## Worked exercise: searching crystals that contain tin for a given effective hole mass

Problem: among 10 crystals that contain tin, find one with an effective hole mass within 0.1 mₑ of 2.9 mₑ. Method: LDA, in SIESTA, calculating one candidate after another. Before these calculations, the structures were relaxed with a different method, r2SCAN.

Earlier calculations give the band gap of each candidate, listed in the table below.

```
candidate      structure  band gap (eV)
ZnSn2Pb3S6          P4mm          0.308
Li2SnO3           Cmc2_1          2.160
Mg2SnF6            P-62m          3.925
SnC               P6_3mc          1.139
Si6SnC7              R3m          0.614
Zn5SnTe6            P3m1          0.353
Mg2Ag4GeSnSe8         C2          0.319
BaSrHfSnO6          R-3m          2.764
Mg2GeSnO4             Cm          1.742
ZrSnO4              Pnc2          2.906
```

Among crystals that contain tin, a larger band gap mostly goes with a larger effective hole mass, according to earlier results. This helps us choose the next candidate.

1. Starting with ZnSn2Pb3S6, we find an effective hole mass of 0.1 mₑ.
2. Too low. We therefore choose Mg2SnF6, whose band gap is larger (3.925 eV), and find 2.9 mₑ.

This is the crystal we were looking for, so the search ends after two runs.